The task is to find the biaxial strain in the (111) plane that brings the isotopically pure lattice thermal conductivity at 300 K of Li2Se (antifluorite) to 8.7 W/(m K), within 0.3 W/(m K). Calculations with PBEsol in GPAW 26.7.0 answer it. We restrict the search to -2, -1, 0, +1 and +2 %, since the setup allows runs at these settings only.

The first result is 12.4 W/(m K), at 0 %.

Since the value is too high and one point gives no direction, we make a second run at −2 %. It yields 14.8 W/(m K).

By a linear estimate, the target lies at about +3.1 %. The run at +2 %, the nearest available setting, gives 8.9 W/(m K).

This lies within the tolerance, and the search closes after three runs.

All runs so far appear in the following table in the order in which they were made.

```json
[
  {"strain (%)": 0, "lattice thermal conductivity at 300 K, single isotopes (W/(m K))": 12.4},
  {"strain (%)": -2, "lattice thermal conductivity at 300 K, single isotopes (W/(m K))": 14.8},
  {"strain (%)": 2, "lattice thermal conductivity at 300 K, single isotopes (W/(m K))": 8.9}
]
```